**Finding a target transverse speed of sound in crystals that contain tellurium**

Which of 12 crystals that contain tellurium has a transverse speed of sound of 2.316 km/s, within 0.040 km/s? We calculate the transverse speed of sound one candidate at a time with vdW-DF-cx in SIESTA 5.4.2. The mean atomic mass of each candidate is already known:

\begin{tabular}{lrr}
\hline
candidate & structure & mean atomic mass (u) \\
\hline
CaZnTe2 & R-3m & 90.16 \\
CdTe & rock salt & 120.00 \\
GaAgTe2 & P-4m2 & 108.20 \\
Zn4TeSe3 & P-43m & 78.25 \\
GeTe & R3m & 100.11 \\
Zn4Te3Se & P-43m & 90.41 \\
KNaAl2Te4 & I422 & 78.31 \\
MgTe & rock salt & 75.95 \\
SnTe & rock salt & 123.16 \\
Al3CuP2Te2 & P-4m2 & 57.70 \\
PbTe & rock salt & 167.40 \\
Cd4Te3Se & P-43m & 113.93 \\
\hline
\end{tabular}

Earlier results show a trend for crystals that contain tellurium. A higher mean atomic mass usually comes with a lower transverse speed of sound. We choose candidates with this in mind. We start with KNaAl2Te4, which gives 1.866 km/s. Since the result is too low, the next candidate has a lower mean atomic mass: Al3CuP2Te2, at 57.70 u, giving 2.778 km/s. A line through the last two points suggests a mean atomic mass of roughly 68.14 u. Among those left, MgTe is closest at 75.95 u and gives 2.667 km/s. Since the result is too high, the next candidate has a higher mean atomic mass: Zn4TeSe3, at 78.25 u, giving 2.081 km/s. No crystal was found. The wanted mean atomic mass should fall between 75.95 u and 78.25 u, going by the results and the rule behind the search. None of the remaining candidates falls there. Zn4TeSe3 came closest, with 2.081 km/s. The target was 2.316 km/s.